Calculations with PBEsol in ABINIT 10.8.3 are used to find at which pressure the lattice parameter c of ZnTe (P6_3mc) comes to 20.81 Å, within 0.02 Å. Runs are possible only at 0, 1, 2 and 4 GPa.

A first calculation at 0 GPa yields 21.06 Å. The value so far is too high. Since pressure usually shortens the lattice parameters, the next setting is 2 GPa. It gives 20.82 Å. That is close enough to 20.81 Å. No further runs are needed.